The question was at which thickness of a film with (10-10) faces CdTe (wurtzite) would have a minimum direct gap of 1.491 eV, to within 0.040 eV. Calculations with PW91 in SIESTA were used to answer it. For the geometry, structures that had previously been relaxed with PBE were used. We were able to run the calculations at 4, 8.1, 12.1 and 16.2 Å and at no other settings.

The first run, at 4 Å, gave 1.877 eV.

The value from the first run was too high, and that run had been made at one end of the range of settings. This left only settings on one side, and of these 8.1 Å was run next, giving 1.500 eV. This met the target of 1.491 eV within the tolerance, so the search was complete.